This memo sets out a search for the pressure giving V (bcc) a lattice parameter a of 2.915 Å within 0.003 Å, using LDA calculations in VASP. The settings that can be calculated are 0, 4, 8, 12 and 16 GPa. Values in between cannot be run.

Starting at 0 GPa, the value obtained is 2.932 Å. With the current result too high, the search moves to 4 GPa, because pressure usually shortens the lattice parameters. The new value is 2.913 Å.

This is within tolerance of the target, so the search ends after two runs. Interpolated between runs, the setting for exactly 2.915 Å is approximately 3.58 GPa.